Which strain along the line at right angles to a shortest lattice vector under uniaxial stress gives GaInSe2 (single layer) the wanted band gap

Using FLEUR MaX-R8.1 with PBE, we vary the strain along the line at right angles to a shortest lattice vector under uniaxial stress for GaInSe2 (single layer) until its band gap comes to 1.31 eV, within 0.01 eV. We can run the calculation at -1.6, -0.8, 0, +0.8 and +1.6 %, but not at any other setting.

The search begins at 0 %, which gives 1.43 eV. This is too high, and one run does not show which way to go. A second run at +1.6 % gives 1.31 eV. With this, the target is met and the search is complete.